# Finding the biaxial strain in the (100) plane that gives MgBe3O4 (I-42m) a chosen band gap

For MgBe3O4 (I-42m), the question is which biaxial strain in the (100) plane gives a band gap of 6.76 eV within 0.01 eV. It is answered with r2SCAN+D3(BJ) calculations, run in VASP 6.6.1. The calculations start from structures that had been relaxed beforehand with r2SCAN. Runs are possible at -1.5, -1, -0.5 and 0 %, and not at any setting in between.

The first run, at 0 %, gives 6.70 eV.

The search began at the edge of the available settings, where the result came out too low. This leaves one direction open, and the run with −1 % gives 6.76 eV.

Since this falls within the tolerance, the search is complete after two runs.